**Matching a target elastic constant C33 within crystals that contain lanthanum**

Which of 13 crystals that contain lanthanum has an elastic constant C33 of 71.01 GPa, within 9.00 GPa? I calculate the elastic constant C33 with PBEsol in the unnamed code, one candidate at a time.

The formation energy of each candidate is known from earlier calculations and is listed below.

| candidate | formation energy (eV/atom) |
|---|---|
| LaCu2 (P6/mmm) | -0.1685 |
| LaRuC (P4/nmm) | -0.0453 |
| LaCuAuGe2 (I-4m2) | -0.6190 |
| LaYAl2O6 (P-3m1) | -3.2034 |
| La3Sb2S (P-3m1) | -1.5567 |
| La2Se3 (P-3m1) | -1.9474 |
| LaAl2N3 (P-3m1) | -0.9679 |
| LaTeF (P6_3mc) | -2.5443 |
| LaScAl2O6 (P-3m1) | -3.1549 |
| La2HS2F (P-6m2) | -2.3971 |
| LiLaIn6 (P4/mmm) | -0.3231 |
| La2CdSiO6 (R-3) | -2.8207 |
| LaScSn (I4/mmm) | -0.6788 |

In earlier results for crystals that contain lanthanum, the elastic constant C33 mostly went down when the formation energy went up. This guides the search.

First I calculate LaScSn and get 118.82 GPa. That is too high, so I take a crystal with a higher formation energy next: LiLaIn6, whose formation energy is -0.3231 eV/atom. It gives 70.95 GPa. This is the crystal I was looking for, so the search ends here.